**Finding a crystal with a required band gap among crystals of space group Pmn2_1**

Our question is which of 8 crystals of space group Pmn2_1 has a band gap equal to 0.6 eV, within a tolerance of 0.1 eV. We answer it by calculating one candidate at a time, with PBE+D3(BJ) in GPAW.

The following table gives the mean nearest-neighbour distance for every candidate. These values were obtained in earlier calculations.

| candidate | mean nearest-neighbour distance (Å) |
|---|---|
| CdHgS2 | 2.5396 |
| NbBiTe3Se | 2.7533 |
| AlHO2 | 1.3632 |
| WSe2 | 2.5457 |
| HfMoTe4 | 2.7672 |
| WMoTe2Se2 | 2.6104 |
| SnO | 2.1425 |
| ZrPbPBr | 2.6601 |

Among crystals of space group Pmn2_1, a larger mean nearest-neighbour distance has mostly gone together with a smaller band gap in earlier results. This helps us decide which candidate to try next.

A first calculation is made for ZrPbPBr. The result is 0.0 eV. The result lies below the target. We therefore turn to CdHgS2, which has a smaller mean nearest-neighbour distance of 2.5396 Å, and obtain 0.4 eV. This is too low, so we next choose a crystal with a smaller mean nearest-neighbour distance: SnO, whose mean nearest-neighbour distance is 2.1425 Å. It gives 1.3 eV. At this point the search has no crystal to propose. With 0.6 eV as the goal, the results so far and the rule we followed indicate a mean nearest-neighbour distance between 2.1425 Å and 2.5396 Å for the wanted crystal. None of the remaining candidates has a value in that range. For reference, the closest result was that of CdHgS2, at 0.4 eV.